# SrCa2As2 (P-3m1): volume per atom as a function of biaxial strain in the (0001) plane

Calculations with PBEsol, performed in the unnamed plane-wave code, were used to establish at which biaxial strain in the (0001) plane the volume per atom of SrCa2As2 (P-3m1) came to 29.049 Å³ within a tolerance of 0.050 Å³. Only the settings -2.4, -1.2, 0, +1.2 and +2.4 % were accessible to the calculations.

A first calculation was carried out at +1.2 % and gave 29.850 Å³. The current value was too high, and because stretching a crystal usually gives it more volume, the search turned to the side this implied. At 0 % the result was 29.634 Å³. Drawing a straight line through the two most recent results gave an estimate of about −3.2 %. At −2.4 %, the nearest setting available, the value was 29.045 Å³. As this was within the tolerance, the search stopped at that point.